A search by electron affinity among films with (001) faces that contain oxygen

Search among 13 films with (001) faces that contain oxygen for an electron affinity of 3.79 eV, within 0.20 eV. Each electron affinity is calculated separately, with PBE in SIESTA.

Each candidate has a known band gap from earlier work. The values are these:

| candidate | crystal structure | film | band gap (eV) |
|---|---|---|---|
| HfO2(001) | rutile | 4.9 Å | 2.733 |
| Ti3S2O4(001) | – | 7 Å, S at the surface | 1.074 |
| MgO(001) | rock salt | 12.7 Å | 3.795 |
| NaLuO2(001) | I4_1/amd | 7.5 Å | 3.059 |
| HfSiO4(001) | P2_1/c | 5.0 Å | 3.433 |
| ZrO2(001) | P4_2/mnm | 8.1 Å | 2.889 |
| MgTa2O6(001) | P4_2/mnm | 4.6 Å | 1.629 |
| YTaO4(001) | P2_1/c | 7.5 Å | 3.918 |
| ScAlO3(001) | C2/m | 11.5 Å | 3.399 |
| ZrHfO4(001) | P2_1 | 10.6 Å | 3.304 |
| TaInO4(001) | – | 8 Å, O at the surface | 2.306 |
| LaNbO4(001) | I4_1/a | 5.9 Å | 4.104 |
| Sr2ZrHfO6(001) | P2_1/c | 5.9 Å | 3.533 |

Among films with (001) faces that contain oxygen, earlier results link the two properties. When the band gap is larger, the electron affinity is mostly smaller. The choice follows this.

Start with Ti3S2O4(001). Result: 5.55 eV. Too high. Next comes a crystal with a larger band gap, TaInO4(001) (2.306 eV). Result: 4.22 eV. A straight line through the last two results puts the target at a band gap of about 2.704 eV. Of the candidates left, HfO2(001) comes nearest, at 2.733 eV. It gives 1.79 eV. After three runs, no crystal was found. The wanted crystal should have a band gap from 2.306 eV to 2.733 eV. This follows from the results and from the rule that guided the search. None of the remaining candidates falls in that window. The nearest value came from TaInO4(001): 4.22 eV.